Choosing the strain along [001] under uniaxial stress for a target transverse strain in TiVO4 (Cmmm)

For TiVO4 (Cmmm), we search for the strain along [001] under uniaxial stress that gives a transverse strain of 0.395 %, with a tolerance of 0.040 %. The calculations use PET-OMat-S in UPET. The available settings are -1, -0.5, +0.5 and +1 %. Nothing in between can be computed.

We start at +1 % and get −0.401 %.

We know that a crystal that is stretched in one direction usually shrinks across it. With the current value too low, that points towards +0.5 %, and the run there gives −0.208 %.

A straight line through the last two runs reaches the target at about −1.06 %. The nearest setting available is −1 %, which gives 0.387 %.

That falls within the tolerance, so the search is finished.